The task is to find which of 10 crystals of space group P3m1 has a density of 4.439 g/cm³, within 0.080 g/cm³. The density is calculated for one candidate at a time with GFN1-xTB in tblite.

We already have the mean atomic mass for all candidates, as listed here.

```
candidate    mean atomic mass (u)
TaSi4Ge2C3                     47
Al4In2As3P3                    55
Si2Ge3Sn                       65
SiGe3Sn2                       81
SiGeSn2                        85
Si12Sn3C                       44
Ga2In2SbAs3                    89
GaAlP2                         40
Ge3Sn                          84
GaInP2                         62
```

To choose the next candidate, the workflow relies on earlier results for crystals of space group P3m1: in these, a higher mean atomic mass mostly comes with a higher density.

The search begins with Ga2In2SbAs3, whose density is 5.589 g/cm³.

Too high, so we choose a lower mean atomic mass. The next candidate is Si2Ge3Sn (65 u), which gives 4.399 g/cm³.

Its result is within the tolerance, so the search stops here with this crystal as the answer.